# Searching films with (11-20) faces for a wanted electron affinity

To find which of 11 films with (11-20) faces has an electron affinity of 4.23 eV, within 0.04 eV, we run RPBE calculations in SIESTA 5.4.2 on one candidate at a time. The structures themselves were relaxed with PBE, not with the method used for the values. Earlier calculations give the band gap of each candidate:

| candidate | crystal structure | film | band gap (eV) |
|---|---|---|---|
| Si3Ge2Sn(11-20) | P3m1 | 4.1 Å, H-capped | 2.190 |
| Ga2AsP(11-20) | R3m | 8.0 Å | 1.287 |
| ZnSiN2(11-20) | P3m1 | 7.7 Å | 1.129 |
| Zn5Se2S3(11-20) | R3m | 7.9 Å | 2.731 |
| Cd2HgSeS2(11-20) | P3m1 | 4.3 Å | 2.067 |
| GaAs(11-20) | wurtzite | 12.2 Å | 1.208 |
| AlAs(11-20) | wurtzite | 12.1 Å | 1.666 |
| Mg2ZnCdS4(11-20) | P3m1 | 8.1 Å | 2.879 |
| In5As2P2N(11-20) | R3m | 8.3 Å | 0.858 |
| AlGaPN(11-20) | P3m1 | 10.6 Å | 0.522 |
| AlIn4As5(11-20) | R3m | 6.5 Å | 0.605 |

We can use a trend from earlier results: in films with (11-20) faces, a larger band gap usually comes with a smaller electron affinity.

First comes AlGaPN(11-20): 4.31 eV. That is too high, so the next crystal should have a larger band gap: AlIn4As5(11-20), with 0.605 eV. It gives 4.22 eV. That matches 4.23 eV closely enough, and we have found our crystal.